Using PBEsol in VASP, we searched for the biaxial strain in the (001) plane that brings the mean nearest-neighbour distance of In4SbAsP2 (P-4m2) to 2.5966 Å, with a tolerance of 0.0010 Å. Our runs are restricted to -1.5, -0.75, 0, +0.75 and +1.5 %, which means any answer must come from among these points.

At 0 %, the first calculation returned 2.6099 Å.

Since stretching a crystal usually moves its atoms apart, and the value found so far was too high, the search shifted to -1.5 %, where the result was 2.5972 Å.

Since this is within the tolerance, the search was complete.